An effective electron mass of 0.191 mₑ, within 0.010 mₑ, is to be found among 14 crystals that contain bismuth. Calculations with r2SCAN+rVV10 in the unnamed plane-wave code are carried out for one candidate at a time.

Earlier calculations provide the minimum direct gap for every candidate. These values are collected in the following table.

| candidate | minimum direct gap (eV) |
|---|---|
| Li2BiSbO6 (R3) | 2.463 |
| KZr2BiO6 (I-42m) | 2.865 |
| GeBi3SbS7 (P3m1) | 0.823 |
| GeBi3SbSe7 (P3m1) | 0.508 |
| Bi2Te3 (R-3m) | 0.671 |
| GeBiSb3Te7 (P3m1) | 0.458 |
| GeBi3SbTe7 (P3m1) | 0.651 |
| SnBiSbTe4 (R-3m) | 0.540 |
| KGe2BiO6 (I-42m) | 1.764 |
| LaGa2BiO6 (I-42m) | 3.054 |
| GeSnBi4Te8 (C2/m) | 0.755 |
| LaBiS2O (P4/nmm) | 1.093 |
| Cu2Bi2SeSO2 (P4mm) | 0.831 |
| LaBiTe2O (P4/nmm) | 0.792 |

The selection makes use of the observation, from earlier results for crystals that contain bismuth, that a larger minimum direct gap is mostly accompanied by a larger effective electron mass.

A value of 0.407 mₑ results for KGe2BiO6, the first candidate.

Since the value exceeds the target, a candidate with a smaller minimum direct gap is chosen, namely GeBiSb3Te7 (0.458 eV). The calculation yields 0.196 mₑ.

This crystal meets the target of 0.191 mₑ within the tolerance and is thus the one that was sought. The search required two runs.